The aim is to find the thickness of a film with (110) faces at which the minimum direct gap of SrCl2 (fluorite) reaches 5.29 eV, within 0.01 eV. Calculations with r2SCAN in the unnamed plane-wave code answer this. Runs could be carried out at 7.3, 12.2, 17.1 and 22 Å and at no other setting.

The first run, at 17.1 Å, gives 5.34 eV. The result lies above the target. To find the direction, a second run follows at 12.2 Å, giving 5.29 eV. This result lies within the tolerance, so the search ends here.